Target: a minimum direct gap of 3.4 eV, within 0.1 eV. Candidates: 11 crystals of three elements. Each is calculated in turn with PBEsol in GPAW 26.7.0. Candidates and their known mean atomic mass:

| candidate | mean atomic mass (u) |
|---|---|
| BiAsO4 (I4_1/a) | 58.0 |
| MgZn4O5 (Imm2) | 36.6 |
| ScCuF4 (R-3m) | 30.7 |
| TiAl2O5 (Cmc2_1) | 22.7 |
| La2Ti2O7 (Cmc2_1) | 44.1 |
| NbPO5 (P4/nmm) | 29.1 |
| Ge2Bi2Te5 (Cm) | 133.5 |
| Zr3SiO8 (P2/m) | 35.8 |
| SnSiO4 (C2/c) | 35.1 |
| KZnSb (P-6m2) | 75.4 |
| TlAsI4 (Cmmm) | 131.2 |

For crystals of three elements, earlier results indicate that the minimum direct gap is mostly smaller where the mean atomic mass is higher. The search uses this to decide which candidate to try.

1. The first candidate is BiAsO4. Its minimum direct gap is 3.0 eV.
2. This is too low. The next candidate is MgZn4O5, whose mean atomic mass is lower, at 36.6 u. It gives 1.0 eV.
3. For MgZn4O5, the value moved the wrong way. The mean atomic mass is not the only factor. The search goes on. Because the last value is too low, the next candidate should have a lower mean atomic mass. TiAl2O5, at 22.7 u, is chosen and yields 3.4 eV.

That matches 3.4 eV. Search done after three runs.